Finding a target Fermi velocity among crystals that contain tellurium

Candidates: 8 crystals that contain tellurium. Target: a Fermi velocity of 3.46 ×10⁵ m/s, within 0.20 ×10⁵ m/s. Method PBEsol, code FLEUR, one candidate per run. The structures used here come from an earlier relaxation with rev-vdW-DF2.

The following table gives the known mean atomic mass of every candidate.

| candidate | mean atomic mass (u) |
|---|---|
| B2TeC (P3m1) | 40.3 |
| CrTe2 (P-3m1) | 102.4 |
| HgSnTeSe (R3m) | 131.5 |
| MnFeTeSe (Pmm2) | 79.3 |
| PdPtTe2 (R3m) | 139.2 |
| CdSnTe2 (P4mm) | 121.6 |
| CrTeSe (P3m1) | 86.2 |
| FeCuTeSe (Pmm2) | 81.5 |

In earlier results for crystals that contain tellurium, the Fermi velocity is mostly higher when the mean atomic mass is higher. This is used to choose the next candidate.

Run 1 is HgSnTeSe. Its Fermi velocity is 7.57 ×10⁵ m/s.

The value is above the target, so MnFeTeSe comes next. Its mean atomic mass, 79.3 u, is lower, and its result is 3.53 ×10⁵ m/s.

This is the crystal that was looked for, after two runs.